### Tuning the density of CdSe (zinc blende) through the share of Cd replaced by Mg

The question here is at which share of Cd replaced by Mg the density of CdSe (zinc blende) comes to 4.1 g/cm³, to within 0.1 g/cm³. Calculations with r2SCAN in the unnamed plane-wave code are used to find it. Only the following settings can be computed: 0, 25, 50, 75 and 100 %.

Our starting point is 50 %. There the result is 4.4 g/cm³.
That lies above the target. To see which direction helps, we add a run at 100 %, and obtain 3.3 g/cm³.
By a linear estimate through the last two runs, the target lies near 64 %. The run at 75 %, the nearest available setting, gives 3.9 g/cm³.
At this point the search stops. The results for 50 % and 75 %, two adjacent settings, enclose the target of 4.1 g/cm³, but neither is within the tolerance, and no setting lies between them. Of the two, 75 % comes closest with 3.9 g/cm³. Interpolating linearly, one would expect the target near 65 %.